**Setting the strain along [0001] under uniaxial stress to reach a chosen volume per atom in Ta3WTe4Se4 (P3m1)**

The aim is to find the strain along [0001] under uniaxial stress that gives Ta3WTe4Se4 (P3m1) a volume per atom of 25.26 Å³, to within 0.02 Å³. We run calculations with rVV10 in the unnamed code to find it. Only the following settings are possible for the runs: 0, +0.5, +1 and +1.5 %.

At 0 %, the first run gives 25.17 Å³.

The result was too low, so the setting had to change. From physics, stretching a crystal usually gives it more volume. This points to +1 %, which gave 25.38 Å³.

From the last two runs, a straight line puts the target near +0.43 %. We use +0.5 %, which is nearest. This gives 25.27 Å³.

This is within the tolerance of the target, so the search ends.